For CsNaCl2 (R-3m), the minimum direct gap is to be brought to 4.387 eV, within 0.006 eV, by choosing the biaxial strain in the (0001) plane. Calculations with PBEsol+SOC in GPAW at different settings settle the question. Before these calculations, the structures were relaxed with PBE, which is not the method used for the values themselves. Calculations are available only at -1.5, 0, +1.5 and +3 %, so the answer has to be chosen from among these settings.

At 0 %, the first run gives a value of 4.422 eV. The value is above the target, but one run alone does not show the direction, so we try +1.5 % next and obtain 4.384 eV. This is within the tolerance, so the search ends here after two runs. An interpolation between the runs puts exactly 4.387 eV at roughly +1.38 %.